For GaN (wurtzite), the strain along [1-100] under uniaxial stress that brings the basal-plane lattice thermal conductivity at 300 K to 196.34 W/(m K) within 2.00 W/(m K) was sought through calculations with PET-MAD-S 1.6 in UPET. Runs are restricted to the settings -2.4, -1.2, 0, +1.2 and +2.4 %.

At 0 %, the first calculation yielded 220.72 W/(m K).
The result exceeds the target. Since one run cannot indicate the direction, a further run was made at -1.2 %, which yielded 223.09 W/(m K).
As the value moved away from the target, the next run was placed at +2.4 %, on the other side. It gave 196.46 W/(m K).
The value agrees with the target of 196.34 W/(m K) within the tolerance, and the search was therefore stopped after three runs.

A complete list of the runs, arranged in order of execution, is given in the following table.

```
strain (%)  basal-plane lattice thermal conductivity at 300 K (W/(m K))
0                                                                220.72
-1.2                                                             223.09
2.4                                                              196.46
```